Finding the biaxial strain in the (001) plane that gives CaHf2O5 (Cmcm) its wanted mean nearest-neighbour distance

The task: find the biaxial strain in the (001) plane that gives CaHf2O5 (Cmcm) a mean nearest-neighbour distance of 2.0159 Å, within 0.0010 Å. We use LDA in VASP. Only the settings -1.5, -0.75, 0, +0.75 and +1.5 % are available for a run, and the search stays within them.

The search begins at 0 %, which gives 2.0300 Å. So far the value is too high. We know that stretching a crystal usually moves its atoms apart. This points to −0.75 % as the next setting, and it yields 2.0229 Å. Drawing a straight line through the last two results, we expect the target at about −1.49 %. The closest setting we can use is −1.5 %, which yields 2.0159 Å. This lies within the tolerance, so the search stops after three runs.